# Matching a target band gap among crystals of space group P4/mmm

Using vdW-DF-C09 in SIESTA, we calculate the band gap of 11 crystals of space group P4/mmm one after another until one reaches 2.99 eV within 0.10 eV.

We collect the formation energy of the candidates, taken from earlier calculations, in the following table.

\begin{tabular}{lr}
\hline
candidate & formation energy (eV/atom) \\
\hline
SrHf2SnO6 & -3.21 \\
RbTlH2 & 0.05 \\
SrTi2SnO6 & -3.08 \\
InCuPb2 & 0.28 \\
Ti5Ru3 & -0.62 \\
Mg2SO & -1.98 \\
BaPd2P2 & -0.87 \\
SrZr2SnO6 & -3.13 \\
NaTi2BiO6 & -2.67 \\
LiBi & -0.41 \\
Al3Ni2Rh & -0.78 \\
\hline
\end{tabular}

For crystals of space group P4/mmm, earlier results link a higher formation energy to a smaller band gap in most cases, which directs the search.

Starting with Ti5Ru3, we find a band gap of 0.00 eV. Since the result is too low, the next candidate has a lower formation energy. For SrHf2SnO6 (-3.21 eV/atom), we obtain 2.93 eV. This crystal therefore matches the target of 2.99 eV, and the search stops after two runs.